## Step by step: reaching a chosen volume per atom in Al2GaInN4 (P4/mmm) by changing the pressure

Using PET-MAD-S 1.6 in UPET, we calculate the volume per atom of Al2GaInN4 (P4/mmm) at several settings of the pressure, looking for the one that gives 9.48 Å³ within 0.01 Å³. Runs are available at 0, 2, 4 and 8 GPa and at no other settings.

The first run, at 0 GPa, gives 9.78 Å³. The value so far is too high. We know that pressure lowers the volume per atom, so the next setting to try is 2 GPa. It gives 9.70 Å³. From a linear estimate through the last two runs we get about 7.5 GPa, so we run at the nearest available setting, 8 GPa. It gives 9.48 Å³. This result is close enough to the target, so the search stops after three runs.